The search covers 11 crystals with the zinc-blende structure for a Young's modulus of 135.4 GPa ± 6.0 GPa. Each candidate is calculated separately with RPBE in SIESTA.

Earlier calculations give the mean nearest-neighbour distance for each candidate:

```
candidate  mean nearest-neighbour distance (Å)
HgTe                                      2.88
HfN                                       2.14
MgTe                                      2.86
MgSe                                      2.64
AlSb                                      2.72
ZnTe                                      2.71
GaAs                                      2.54
CdS                                       2.61
SnC                                       2.23
SiGe                                      2.46
CdTe                                      2.93
```

Among crystals with the zinc-blende structure, a larger mean nearest-neighbour distance has mostly gone with a lower Young's modulus in earlier results. The search uses this to choose candidates.

1. The search starts with CdS: Young's modulus is 45.5 GPa.
2. The result is below target. Next is SnC, with a smaller mean nearest-neighbour distance of 2.23 Å, giving 193.1 GPa.
3. Estimating linearly, the target corresponds to a mean nearest-neighbour distance of about 2.38 Å. SiGe, at 2.46 Å, is run next and gives 136.1 GPa.

This is close enough to 135.4 GPa. The crystal sought has been found after three runs.